At which biaxial strain in the (10-10) plane does the maximum zone-centre phonon frequency without LO shift of GaP (R-3m) come to 470.5 cm⁻¹, within 1.0 cm⁻¹? Calculations with PBE in VASP answer this. The available settings are limited to -2.4, -1.6, -0.8 and 0 %, and no runs are possible between or beyond them.

At -0.8 %, the first calculation gives 454.5 cm⁻¹.

That is below the target, but one point does not tell which way to go. A run at 0 % gives 446.2 cm⁻¹.

From the last two runs, a linear estimate places the target near -2.34 %. The run at -2.4 %, the nearest available setting, gives 470.9 cm⁻¹.

This is within the tolerance, so the search ends here after three runs.